### Crystals that contain bismuth screened for a target bulk modulus

The question is this. Which of 12 crystals that contain bismuth has a bulk modulus of 114.13 GPa, within 2.00 GPa? The bulk modulus is calculated for one candidate at a time, with PET-OMAD-S in UPET 0.3.1. Each candidate's mean nearest-neighbour distance is available from earlier calculations. These values appear in the table that follows.

```
candidate,structure,mean nearest-neighbour distance (Å)
Bi4S3,R-3m,2.866
LiBi6Se8,R-3,2.849
LiPd2Bi,Heusler,2.793
Ga2In2Bi2SbAs,R3m,2.690
TlBiTeSe,C2/m,3.055
CoBi,NiAs type,2.638
Au2SnBi,P-6m2,2.825
Y4BiAs3,Pm-3m,2.945
Ca4Ag2PbBi,R-3m,3.189
Y4InPd4Bi,P4/m,2.844
K4CdBi2,R-3m,3.242
Bi3Sb2Te5,R-3m,3.148
```

Among crystals that contain bismuth, a larger mean nearest-neighbour distance mostly goes with a lower bulk modulus. We use this to guide the search.

The starting candidate is LiPd2Bi. The value obtained is 98.44 GPa.

This is too low. The next candidate should have a smaller mean nearest-neighbour distance. We take Ga2In2Bi2SbAs, with a mean nearest-neighbour distance of 2.690 Å. It gives 42.22 GPa.

Contrary to the guide, Ga2In2Bi2SbAs took us further from the target. Evidently the mean nearest-neighbour distance does not decide everything. We go on. Since we are below the target, we move to a smaller mean nearest-neighbour distance. The candidate is CoBi (2.638 Å), and it gives 114.63 GPa.

The result matches the target of 114.13 GPa. This crystal is the one sought.